Calculations with Tersoff in LAMMPS 22 Jul 2025 are used to find the shear strain between [11-20] and [1-100] at which SiC (P6_3mc) has a mean nearest-neighbour distance of 1.8637 Å, to within 0.0009 Å. No settings other than 0, +2.25, +4.5 and +6.75 % were considered in the runs.

At 0 %, the first run yields 1.8710 Å. A value that is too high was obtained in the first run, which used the extreme setting. Only one side is therefore left, and +4.5 % is run next, giving 1.8568 Å. A straight line through the last two runs reaches the target at about +2.3 %. The nearest available setting, +2.25 %, gives 1.8637 Å. This result lies within the tolerance, so no further runs are made.

All runs described above are listed below in the order in which they were made.

| strain (%) | mean nearest-neighbour distance (Å) |
|---|---|
| 0 | 1.8710 |
| 4.5 | 1.8568 |
| 2.25 | 1.8637 |